## Which of the crystals of space group C2/m reaches the wanted density?

Which of 10 crystals of space group C2/m has a density of 3.60 g/cm³, within 0.20 g/cm³? We calculate the density one candidate at a time with PBE in VASP 6.6.1. For each candidate we already know the mean atomic mass, as listed below.

\begin{tabular}{lr}
\hline
candidate & mean atomic mass (u) \\
\hline
VO2 & 27.65 \\
In2Au3Sn2 & 151.14 \\
Ge4SeS3 & 58.21 \\
Na5LiF6 & 19.66 \\
Sc10GaInN12 & 33.42 \\
CoPtSi4 & 61.06 \\
Sc3B2N5 & 22.65 \\
Pd3Bi2S2 & 114.48 \\
CuInS2 & 60.62 \\
V5WN6 & 43.55 \\
\hline
\end{tabular}

We choose candidates using a trend from earlier results for crystals of space group C2/m: where the mean atomic mass is higher, the density is mostly higher. We start with Sc10GaInN12, which gives 4.81 g/cm³. This is too high, so we move to a crystal with a lower mean atomic mass: Na5LiF6, with 19.66 u. It gives 2.67 g/cm³. From the last two points, a straight line gave about 25.64 u for the mean atomic mass at the target. VO2, with 27.65 u, was nearest among those left and gave 4.01 g/cm³. A straight line through the last two results puts the target at a mean atomic mass of about 25.21 u. Of the crystals left, Sc3B2N5 comes nearest, with 22.65 u. It gives 3.63 g/cm³. This is the crystal we look for, and no further candidates are needed.